## The band gap across crystals that contain gallium and how to locate a target value

Here we search 10 crystals that contain gallium for a band gap of 0.848 eV within 0.050 eV. We run LDA calculations in SIESTA, one candidate after the other.

To guide the search we use the mean atomic mass, already known for each candidate and listed below.

```
candidate    structure  mean atomic mass (u)
Al3Ga3P5N         Pmm2                 38.25
Ga2PN            P-4m2                 46.11
Ga2IrRu         P4/mmm                108.18
Al2GaSb3          Imm2                 81.49
Al3Ga2As3P2        R3m                 50.71
Al3Ga2InAs6         Pm                 65.40
Al3Ga2InP6          Pm                 43.42
GaSbTe2Se         C2/m                105.13
Al5GaSb4As2         C2                 70.13
AlGaBiP           Pmm2                 84.16
```

The search is guided by a trend seen in earlier results for crystals that contain gallium, where a higher mean atomic mass mostly goes with a smaller band gap. We begin with Al3Ga2InAs6, which gives 0.945 eV. That is too high, so we turn to a crystal with a higher mean atomic mass: Al5GaSb4As2, with 70.13 u. It gives 0.915 eV. From the last two results, a straight line suggests a mean atomic mass of roughly 80.69 u. Among the candidates still open, Al2GaSb3 is closest with 81.49 u. It gives 0.813 eV. So this crystal fits the target within the tolerance, and we stop here.